### Share of Ga replaced by Sc needed to reach a target volume per atom in Ga3PO7 (R3m)

We look for the share of Ga replaced by Sc at which the volume per atom of Ga3PO7 (R3m) equals 11.7 Å³, allowing a tolerance of 0.1 Å³. The answer comes from calculations with LDA in VASP. The runs were limited to 0, 33.3, 66.7 and 100 %, and any answer has to be chosen from among these settings.

Run one is made at 0 %. It gives 10.8 Å³.

Run one used an extreme setting and fell short of the target. With only one direction left to try, 33.3 % came next and gave 11.4 Å³.

Going on in the same direction, the next calculation is at 66.7 %. It gives 11.7 Å³.

The value is within the tolerance, which completes the search after three runs.